We have 16 crystals of space group I-4 to choose from. We want one with a minimum direct gap of 1.2 eV, give or take 0.3 eV. Each candidate is calculated in turn with GLLB-SC in GPAW. The geometry of each crystal was relaxed earlier, using r2SCAN. Here is the mean atomic mass of each candidate. These values are already known.

```
candidate  mean atomic mass (u)
BeTeO4                       33
ZnGa2S4                      48
SnSiO4                       35
ZnIn2Se4                     87
Si9C                         26
Ga2HgTe4                    121
NaAuRe2O8                    60
In2CdTe4                    122
Be2SiSnP4                    36
In2CdS4                      67
CaGa2Se4                     71
AlPO4                        20
Si4Ge5Sn                     59
GaPO4                        27
Al2CdTe4                     97
AlAsO4                       28
```

Earlier results give us a rule of thumb for crystals of space group I-4. When the mean atomic mass is higher, the minimum direct gap is mostly smaller. This guides which candidate we try. First candidate: ZnIn2Se4. Its minimum direct gap is 2.0 eV. That is too high. So next we pick a crystal with a higher mean atomic mass: Al2CdTe4, at 97 u. It gives 2.8 eV. This is further from the target than before, even though Al2CdTe4 was chosen by the rule of thumb. Clearly the mean atomic mass is not the only thing that matters. We keep going. We are above the target. So we look for a higher mean atomic mass. Ga2HgTe4, at 121 u, gives 1.3 eV. Target met: Ga2HgTe4 comes out at 1.3 eV. In total we made three runs.